Using Quantum ESPRESSO with PBEsol, runs at several settings were made to find the biaxial strain in the (001) plane at which the minimum direct gap of Ga2CdGeN4 (I-4) is 0.87 eV, within 0.01 eV. Only the settings -1.5, -0.75, 0, +0.75 and +1.5 % were available for the runs.

Starting at 0 %, the calculation returns 0.90 eV. This value is higher than the target, and to find out which way to go a second run was made at -1.5 %, which gives 0.94 eV. The previous step went the wrong way, and so the next run at +0.75 %, on the other side, gives 0.87 eV. This meets the target of 0.87 eV within the tolerance, which brought the search to an end.